We searched for the share of Al replaced by Na at which Al2Cu (I4/mcm) had a lattice parameter c of 5.03 Å, allowing a deviation of 0.01 Å. All runs used PBEsol in the unnamed code. We could only run calculations at 0, 3.12, 6.25 and 25 %, so we limited the search to these settings.

We began with a run at 6.25 %, which gave 4.90 Å.
That was too low. To learn which way the value changed, we ran a second calculation at 25 %, which gave 5.04 Å.
The value lay within the tolerance, and the search was complete after two runs.